Which of 11 crystals that contain potassium has a refractive index of 1.77, within 0.03? The refractive index is calculated with LDA in VASP, one candidate at a time.

For each candidate the band gap is already known from earlier calculations:

| candidate | band gap (eV) |
|---|---|
| K2CdSe2O6 (R-3m) | 3.98 |
| Cs3KCl4 (Im-3m) | 4.64 |
| KNaH4N2 (Pm) | 1.91 |
| CsKHI (P4mm) | 2.74 |
| KNbO3 (P4mm) | 1.54 |
| KNaTe (P4/nmm) | 2.02 |
| K2SnAs2S6 (P-3) | 1.26 |
| Cs5KCl6 (C2/m) | 5.07 |
| KLaO2 (R-3m) | 3.58 |
| CsK2Cl3 (C2/m) | 4.84 |
| KHF2 (I4/mcm) | 7.23 |

In crystals that contain potassium, as earlier results show, the refractive index is mostly lower where the band gap is larger. This points to which candidate to take.

Our first choice is CsK2Cl3, and its refractive index is 1.71. To bring the value up, we pick a crystal whose band gap is smaller: Cs3KCl4, at 4.64 eV. The result is 1.75. No further crystals need to be checked, since this one is within the tolerance of the target.